**Finding the biaxial strain in the (0001) plane that gave TaAgN2 (R-3m) a set band gap**

Goal: a band gap of 1.19 eV (within 0.01 eV) for TaAgN2 (R-3m), to be reached by adjusting the biaxial strain in the (0001) plane. All runs used r2SCAN in VASP 6.6.1. The runs were limited to -1, 0, +1 and +2 %. No other settings were possible.

The series began at 0 %, with a result of 1.16 eV. Too low. With only one point the direction was not known, so a second run followed at −1 %, giving 1.09 eV. Stepping the wrong way had made things worse, so +1 %, on the opposite side, was tried next and gave 1.21 eV. Neither 0 % nor +1 % gave a result within the tolerance, although the target of 1.19 eV fell between them and no setting lay between the two. The nearest result was 1.21 eV, from +1 %. Interpolating linearly between them gave an estimate of about +0.6 %.